This search covers 11 crystals of space group P1. The target is a band gap of 1.8 eV, within 0.2 eV, and each candidate gets its own PBEsol run in Quantum ESPRESSO 7.5. For each candidate, the volume per atom is known from earlier calculations:

```
candidate     volume per atom (Å³)
Nb2SbAsO8                     13.0
SiGeC2O8                      12.3
Sc2TaNbO8                     10.7
Hg4Te2SeS                     30.8
Mg3ZnCd2O6                    13.2
TeSe5                         25.2
PtPb3P2                       24.9
GeCO4                         12.4
SiGe2CN4O2                    11.1
Zr2HfSi3N8                    11.6
Zn4SiGe2SnN8                  11.5
```

We use a trend from earlier results for crystals of space group P1: where the volume per atom is larger, the band gap is mostly smaller.

The first candidate is Zr2HfSi3N8. Its band gap comes out as 2.5 eV. Above target. Mg3ZnCd2O6 has a larger volume per atom, 13.2 Å³, and gives 1.3 eV. A straight line through the last two results puts the target at a volume per atom of about 12.5 Å³. Of the remaining crystals, GeCO4 comes nearest (12.4 Å³). It gives 4.1 eV. This is too high, so we pick a crystal with a larger volume per atom: Nb2SbAsO8, at 13.0 Å³. It gives 1.8 eV. The result meets the target of 1.8 eV, so this is our crystal.